We searched 13 crystals that contain niobium for a shear modulus of 80 GPa within 4 GPa, calculating one candidate at a time with PET-OMat-S in UPET 0.3.1. The table lists the volume per atom of each candidate, taken from earlier calculations.

```
candidate  structure  volume per atom (Å³)
Ta3NbV2N6        P-6                  10.9
Nb3WO8          Pmmm                  12.3
NbCrC2         P-6m2                  10.0
Hf3NbFe8        P3m1                  13.7
Nb3V2CN4        R-3m                  10.2
Ta2NbC3         C2/c                  11.3
Ba2NbInO6     P4/mmm                  15.0
NbCoCu          Imma                  13.3
Ti3Nb2VN6       Amm2                   9.9
Hf2NbCN2        Imm2                  11.7
NbVN2           P3m1                  12.2
TaNb3C4         R-3m                  11.4
Nb2PbC      P6_3/mmc                  16.7
```

For crystals that contain niobium, earlier results mostly pair a larger volume per atom with a lower shear modulus, and this guides the search.

1. Starting with Ba2NbInO6, the shear modulus comes out as 75 GPa.
2. Below the target, hence NbCoCu next, whose volume per atom of 13.3 Å³ is smaller. Result: 77 GPa.

This lies close enough to the target of 80 GPa, which makes this crystal the answer.